At which strain along [0001] under uniaxial stress does GaInS2 (P-6m2) attain a band gap of 1.555 eV, within 0.020 eV? r2SCAN+D3(BJ) calculations in GPAW address this. The structures used here come from relaxations with PBE+D3(BJ). Runs are available at -3, -1.5, 0, +1.5 and +3 % and at no intermediate values.

Starting from 0 %, the result is 1.460 eV. The value falls short of the target. Since a single run gives no direction, we try -1.5 % next, obtaining 1.355 eV. Following a straight line through the latest pair of runs points to roughly +1.4 %. The calculation at +1.5 % returns 1.560 eV. Agreement with the target of 1.555 eV is within the tolerance, which concludes the search after three runs.